**Which biaxial strain in the (001) plane gives MnFeNiPt (Pmmm) the wanted maximum atomic spin moment**

For MnFeNiPt (Pmmm), we vary the biaxial strain in the (001) plane and calculate the maximum atomic spin moment with LDA in VASP until it meets 2.71 μB, within 0.01 μB. Only the settings -2.4, -1.2, 0, +1.2 and +2.4 % are available for runs.

Starting at 0 %, the calculation gives 2.69 μB. To find the direction after a result below the target, we run at -2.4 % and obtain 2.56 μB. The direction of the last step is wrong. A run on the other side, at +1.2 %, yields 2.75 μB. The search ends without a match. 0 % and +1.2 % are adjacent settings whose results enclose the target of 2.71 μB, but neither lies within the tolerance. The best result comes from 0 %, which gives 2.69 μB. Interpolating linearly, the target corresponds to about +0.4 %.